For LiGaS2 (I-42d), the share of S replaced by Se giving a lattice parameter a of 5.872 Å, within 0.010 Å, was sought. The runs used HSE06 in the unnamed code. Runs were available for 0, 25, 50, 75 and 100 %, and only for these.

The first run, at 50 %, gave 5.718 Å. A second run was made at 25 %, because the value was too low and one run did not show the direction. This run gave 5.649 Å. Since the last change went in the wrong direction, the search turned to 75 %. The result was 5.796 Å. The step had been in the right direction but too short. The next run, at 100 %, went further and gave 5.870 Å. The result lay within the tolerance of the target, so no further runs were made.